The target is a band gap of 1.871 eV for AlAg2BS4 (I-4), with a tolerance of 0.005 eV. We vary the biaxial strain in the (001) plane and compute each setting with LDA in GPAW. The crystal structures stem from an earlier relaxation with r2SCAN. We restrict the calculations to the settings -1.5, -0.75, 0, +0.75 and +1.5 %, since the setup admits no others.

We begin with a run at 0 %. It gives 1.840 eV.

The result falls short of the target. We test -0.75 % to learn which way the value moves and get 1.862 eV.

The value moves toward the target but falls short, so we go further, to -1.5 %, and obtain 1.885 eV.

Neither -1.5 % nor -0.75 % gives a result within the tolerance, although the target of 1.871 eV lies between them and no setting exists in between. The closer of the two is -0.75 % with 1.862 eV. Drawing a straight line between both results, we estimate -1.04 %.